Candidates are calculated one after another until one has an elastic constant C44 of 51.7 GPa, within 3.0 GPa. The pool holds 11 crystals of space group R-3m. The method is MACE-MPA-0 in MACE.

The following table shows the volume per atom for each candidate. The values come from earlier calculations.

\begin{tabular}{lr}
\hline
candidate & volume per atom (Å³) \\
\hline
Hf3Cr2N5 & 10.316 \\
Ti4VN5 & 9.341 \\
FeNi4Au2 & 13.488 \\
CoNi4Si10 & 13.339 \\
Ga2AsP & 17.812 \\
VMoN2 & 9.428 \\
Th2Zn17 & 16.572 \\
Hf3V2N5 & 10.526 \\
Y4InN5 & 14.473 \\
Y4Hf3SnO14 & 13.204 \\
Cd4SnS5 & 21.634 \\
\hline
\end{tabular}

This search draws on earlier results for crystals of space group R-3m. In those, the elastic constant C44 was mostly lower when the volume per atom was larger. The next candidate is chosen accordingly.

Candidate one is Ti4VN5. The calculated value is 175.6 GPa.

This is above the target. The next candidate should have a larger volume per atom. The choice is Cd4SnS5 (21.634 Å³), which gives 29.9 GPa.

This is below the target. The next candidate should have a smaller volume per atom. The choice is Ga2AsP (17.812 Å³), which gives 51.9 GPa.

This crystal is the one that was looked for.